Locating the biaxial strain in the (001) plane at which TiVCo2Si2 (Pmn2_1) reached the desired strain normal to the plane

The search concerned TiVCo2Si2 (Pmn2_1): at which biaxial strain in the (001) plane would its strain normal to the plane be 1.2 %, within 0.1 %? It was carried out with r2SCAN in the unnamed plane-wave code. Calculations could be performed at -1.5, -0.75, +0.75 and +1.5 %, and at these settings alone.

The value obtained in the first run, at +0.75 %, was -0.6 %. So far the result had been too low. It is known that a crystal that is stretched in a plane usually gets thinner across it. The search therefore moved to -0.75 %, and this gave 0.6 %. A straight line through the two most recent runs met the target at roughly -1.50 %. Since -1.5 % was the nearest available setting, it was taken next. It gave 1.2 %. This result met the target of 1.2 % within the tolerance, which ended the search after three runs.